### Screening crystals that contain carbon by shear modulus

The aim is to find which of 11 crystals that contain carbon has a shear modulus of 164.4 GPa to within 5.0 GPa. Candidates are taken one at a time and calculated with MACE-MPA-0 in MACE. The table below gives the formation energy for each candidate, taken from earlier calculations.

```
candidate,structure,formation energy (eV/atom)
Si2GeSn2C3,Fmm2,0.389
TaNb3C2N2,R-3m,-0.755
Zr5C2N3,R-3m,-1.446
GeSn3C2,C222_1,0.621
SiGe7Sn2C10,C2,0.402
Nb2V2MoC5,R-3m,-0.337
HfTa2NbV2C4,Pc,-0.527
VW2Mo3C6,P3m1,-0.139
TiAlWC,P6_3mc,-0.478
Si2GeSnC2,Imm2,0.181
MgGeSeC,R3m,0.265
```

In crystals that contain carbon, as earlier results show, the shear modulus mostly decreases as the formation energy becomes higher. This served as our guide in the search. The search begins with Si2GeSnC2. Its shear modulus is 48.7 GPa. The last result falls short, so we go to TaNb3C2N2, where the formation energy is lower (−0.755 eV/atom). The calculation gives 113.9 GPa. The result is below the target. We therefore pick Zr5C2N3, whose formation energy is lower at −1.446 eV/atom, and obtain 167.7 GPa. This crystal therefore meets the requirement, which completes the search after three runs.